The question addressed here is at which share of Ga replaced by In the volume per atom of GaAlN2 (P3m1) equals 12.444 Å³ to within 0.100 Å³. Calculations with r2SCAN in VASP 6.6.1 are used to answer it. The available runs are restricted to the settings 0, 25, 50, 75 and 100 %.

The initial run is made at 50 % and gives 11.874 Å³. The value is too low, but one run alone does not indicate the direction of change, so a second run follows at 100 %, giving 12.943 Å³. A straight line through the last two runs reaches the target at about 77 %. The nearest available setting is 75 %, which gives 12.408 Å³. With this result the target of 12.444 Å³ is met within the tolerance, and the search ends.